Target: a mean nearest-neighbour distance of 2.360 Å for Si5Ge (P3m1), within 0.002 Å. Calculations with PET-MAD-S 1.6 in UPET search over pressure. Available settings for runs: 0, 1, 2, 3 and 4 GPa, and none in between.

At 2 GPa, the result is 2.344 Å. So far the result is too low, and pressure usually brings the atoms closer together. The search therefore moves to 0 GPa: 2.361 Å.

That is close enough to 2.360 Å, within tolerance, so no further run is made. Interpolation between the runs gives about 0.12 GPa for exactly 2.360 Å.